We sought the share of Mg replaced by Cd at which the static permittivity of MgCN2 (R-3m) reaches 8.2, within 0.2, using PBEsol calculations in VASP. The accessible settings are restricted to 0, 33.3, 66.7 and 100 %.

At 100 %, the first calculation gave 11.8. Starting at the limit of the range, the first run gave too high a value. The remaining settings all lie on one side of it. Of these, 33.3 % comes next. Its run gives 9.7. The last run approached the target but did not reach it. The next run, further along at 0 %, yielded 8.3. This lies within the tolerance of the target value. No further runs are needed.

A complete record of the runs, in the order in which they were made, is given in the table below.

| share replaced (%) | static relative permittivity |
|---|---|
| 100 | 11.8 |
| 33.3 | 9.7 |
| 0 | 8.3 |